## Searching crystals that contain boron for a target band gap

Which of 12 crystals that contain boron has a band gap of 2.2 eV, within 0.2 eV? We calculate the band gap for one candidate at a time, using vdW-DF in SIESTA. For each candidate, the volume per atom is already known from earlier calculations. The table shows these values.

| candidate | structure | volume per atom (Å³) |
|---|---|---|
| AlBN2 | Amm2 | 11.5 |
| ScBN2 | Pmma | 10.6 |
| BN | P-6m2 | 9.5 |
| B2PN | P-6m2 | 13.8 |
| AlBN2 | P-3m1 | 12.9 |
| NaBS2 | R3m | 19.1 |
| LiBS2 | R3m | 16.1 |
| AlB5N6 | Amm2 | 10.5 |
| AlBN2 | P3m1 | 8.5 |
| AlB3N4 | P-43m | 7.2 |
| AlBN2 | Cmm2 | 12.4 |
| RuB2 | Pmmn | 9.4 |

The choice was guided by earlier results for crystals that contain boron. In that group, those with a larger volume per atom mostly have a smaller band gap.

1. We start with AlBN2 (Cmm2). The result is 2.6 eV.
2. This is too high. So we pick a crystal with a larger volume per atom: AlBN2 (P-3m1), with 12.9 Å³. It gives 2.1 eV.

That matches the target of 2.2 eV within the tolerance. The search ends with this crystal.